This example shows how to search for the biaxial strain in the (001) plane that brings the maximum zone-centre phonon frequency without LO shift of NiPtW2 (Pmmm) to 216.15 cm⁻¹, within 0.40 cm⁻¹. Each run is a PBE calculation in the unnamed plane-wave code. You cannot pick any setting you like, though. A run can be carried out at 0, +0.5, +1 and +1.5 % only.

Starting at 0 %, we obtain 212.56 cm⁻¹. Because the first run was already at an extreme setting and came out too low, only settings in the other direction remain. We therefore move to +0.5 %, which gives 216.01 cm⁻¹. This lies within the tolerance, so the search is finished after two runs.